**Finding a suitable formation energy among crystals that contain hafnium**

Here the question is which of 12 crystals that contain hafnium reaches a formation energy of -2.64 eV/atom, within 0.10 eV/atom. The candidates are calculated with SevenNet-0 in SevenNet 0.13.0, one at a time.

The table below lists the mean nearest-neighbour distance of each candidate, taken from earlier calculations.

```
candidate          mean nearest-neighbour distance (Å)
HfSnO4 (I4_1md)                                   2.09
Hf6TaNbC8 (C2/m)                                  2.29
ZrHfAl6 (Cmcm)                                    2.83
ZrHf2GeO8 (P2/m)                                  2.02
Zr3HfS8 (Amm2)                                    2.58
ZrHfMn4 (P6_3mc)                                  2.58
Hf3AlC (Pm-3m)                                    2.43
HfTiGe2O6 (Pmm2)                                  1.96
RbLaHf2O6 (Amm2)                                  2.21
Hf2Ti2VN5 (R3m)                                   2.16
HfNbO4 (Cmmm)                                     2.08
HfTi2Ge3O9 (P4mm)                                 1.97
```

Since earlier results for crystals that contain hafnium show that a larger mean nearest-neighbour distance mostly goes with a higher formation energy, we can use the mean nearest-neighbour distance to guide the choice. The search starts with ZrHf2GeO8, which gives -3.00 eV/atom. As the value falls short of the target, a crystal with a larger mean nearest-neighbour distance is chosen next. This is HfSnO4, at 2.09 Å, and the result is -2.61 eV/atom. This crystal therefore meets the target, and the search stops after two runs.